Screening crystals of space group P6_3/mmc for a target mean nearest-neighbour distance

The task is to find, among 12 crystals of space group P6_3/mmc, a crystal whose mean nearest-neighbour distance is 2.70 Å within 0.03 Å. Each candidate is calculated in turn with r2SCAN, using VASP. For every candidate the mean atomic mass is known beforehand, as listed here.

| candidate | mean atomic mass (u) |
|---|---|
| Mg3In | 46.93 |
| InAg2 | 110.19 |
| InAu2 | 169.59 |
| Os3Ge | 160.83 |
| AgB | 59.34 |
| HfC | 95.25 |
| SrMnO3 | 38.11 |
| HfPd3 | 124.44 |
| InCu2 | 80.64 |
| MgB | 17.56 |
| NaLiO2 | 15.48 |
| MgReN2 | 59.63 |

Among crystals of space group P6_3/mmc, a higher mean atomic mass has mostly gone with a larger mean nearest-neighbour distance in earlier results, and this guides which candidate to try. Starting with HfC, the calculation gives 2.21 Å. The target has not been reached, and so the next choice is Os3Ge, with a higher mean atomic mass (160.83 u). This gives 2.65 Å. A linear estimate from the last two results points to a mean atomic mass of roughly 168.28 u. Among those not yet tried, InAu2 lies nearest with 169.59 u, and we obtain 2.80 Å. Taking the results so far together with the rule that has guided the search, the crystal we are looking for should have a mean atomic mass between 160.83 u and 169.59 u. None of the candidates not yet tried falls within that range, so the search ends here. The closest result was that of Os3Ge, at 2.65 Å.